Our target is a density of 3.15 g/cm³ for SiC (P6_3mc), within 0.01 g/cm³. We vary the biaxial strain in the (0001) plane and calculate each setting with MACE-MPA-0 in MACE. We restrict the search to 0, +1.5, +3 and +4.5 %, since the setup allows runs at these settings only.

At +4.5 %, the first calculation yields 2.91 g/cm³. The result so far is too low. Since stretching a crystal usually lowers its density, the search moves to +3 %, which gives 2.98 g/cm³. The last two runs define a straight line that meets the target at roughly -0.6 %. We take 0 %, the nearest available setting, and obtain 3.15 g/cm³. The result matches 3.15 g/cm³ within the tolerance, and the search stops after three runs.